# A search over strain along [001] under uniaxial stress for a target uniaxial stress of Hf5C2N3 (I4/mmm)

At which strain along [001] under uniaxial stress does Hf5C2N3 (I4/mmm) have a uniaxial stress of -8.09 GPa, within 1.00 GPa? We answer this question with PBEsol calculations in VASP 6.6.1. Our runs are limited to the settings -2.4, -1.2, +1.2 and +2.4 %.

The first run, at -2.4 %, gives -15.90 GPa. So far the result is too low. We know that more stretching needs more tensile stress. This points to +1.2 %, which yields 6.49 GPa.

A straight line through the last two runs reaches the target at about -1.1 %. The nearest available setting is -1.2 %, which gives -7.43 GPa. This lies within the tolerance of the target, so the search ends after three runs.